The aim was to find the biaxial strain in the (001) plane that brings the volume per atom of Ba3ZrTi2O9 (P4/mmm) to 13.16 Å³, within 0.03 Å³. The calculations used rigid-ion Morse in LAMMPS 22 Jul 2025. The accessible settings are restricted to -3.6, -2.4, -1.2 and 0 %.

A first calculation at 0 % yielded 13.54 Å³.

So far the result is too high. It is known that stretching a crystal usually gives it more volume. The search therefore moves to -2.4 %. There the value is 13.17 Å³. This meets the tolerance. In total, the search required two runs.